**Among crystals that contain nitrogen: a crystal with a specified mean nearest-neighbour distance**

This brief searches 10 crystals that contain nitrogen for a mean nearest-neighbour distance of 1.98 Å within 0.01 Å. Candidates are calculated one by one with PBE in VASP 6.6.1. Each candidate's mean atomic mass is known in advance:

<table>
<tr><th>candidate</th><th>mean atomic mass (u)</th></tr>
<tr><td>NbCr3N4 (P4/mmm)</td><td>38.1</td></tr>
<tr><td>Al3Ga3PN5 (P3m1)</td><td>32.6</td></tr>
<tr><td>Ta3Nb3C2N4 (Cm)</td><td>75.1</td></tr>
<tr><td>Ga2In3As2N3 (Imm2)</td><td>67.6</td></tr>
<tr><td>Nb2WCN2 (Ima2)</td><td>68.3</td></tr>
<tr><td>ScAl2In2N5 (C2/m)</td><td>39.9</td></tr>
<tr><td>TiMoCN (R3m)</td><td>42.5</td></tr>
<tr><td>CaN2 (I4/mmm)</td><td>22.7</td></tr>
<tr><td>YAl3N4 (P3m1)</td><td>28.2</td></tr>
<tr><td>AlGa5N6 (Cm)</td><td>38.3</td></tr>
</table>

The choice is guided by earlier results for crystals that contain nitrogen: where the mean atomic mass is higher, the mean nearest-neighbour distance is mostly larger too.

1. The first candidate is YAl3N4, with a mean nearest-neighbour distance of 1.94 Å.
2. As the value is below the target, Al3Ga3PN5 is chosen next for its higher mean atomic mass of 32.6 u. It yields 1.98 Å.

That matches the target of 1.98 Å within the tolerance, so this is the crystal looked for, found after two runs.